We sought the thickness of a film with (110) faces at which the ionisation energy of Al2AsP (Pmn2_1) reaches 5.79 eV, within 0.01 eV. The ionisation energy was calculated with PW91 in VASP 6.6.1. The structures used here had been relaxed with r2SCAN. Only 3.4, 6.8, 10.2 and 13.6 Å are available as settings for the runs.

At 13.6 Å, the result is 5.51 eV. An extreme setting was tried first. It gave a value that was too low, which left settings on one side only. The second run, with 10.2 Å, gave 5.53 eV. The target was not yet reached, so we went on to 3.4 Å. It gives 5.79 eV. This meets the target within the tolerance. The search required three runs.